The goal is a transverse speed of sound of 3.69 km/s, within 0.08 km/s. There are 13 crystals of space group I-42d to choose from, and each is calculated with r2SCAN in the unnamed code only when needed. Earlier calculations give the volume per atom of each candidate, listed in the table below.

| candidate | volume per atom (Å³) |
|---|---|
| SnO2 | 22.361 |
| GeO2 | 16.010 |
| CO2 | 7.559 |
| ZnSnP2 | 22.602 |
| CuInS2 | 21.211 |
| InCuSe2 | 24.567 |
| CdPbAs2 | 29.993 |
| GaAgSe2 | 24.873 |
| InCuTe2 | 30.318 |
| CdGeAs2 | 25.261 |
| AgInTe2 | 34.092 |
| ZnGeP2 | 19.899 |
| LiGaTe2 | 30.060 |

In earlier results for crystals of space group I-42d, crystals with a larger volume per atom mostly show a lower transverse speed of sound. That is the rule used here to select candidates.

The first candidate is CO2, with a transverse speed of sound of 6.53 km/s. Too high. A larger volume per atom is needed, so ZnSnP2 (22.602 Å³) is next, giving 3.11 km/s. Next, a linear estimate from the last two results gives a volume per atom of about 20.051 Å³, so ZnGeP2 (19.899 Å³) is calculated. It gives 3.64 km/s. Here the search ends, since this is the crystal we wanted.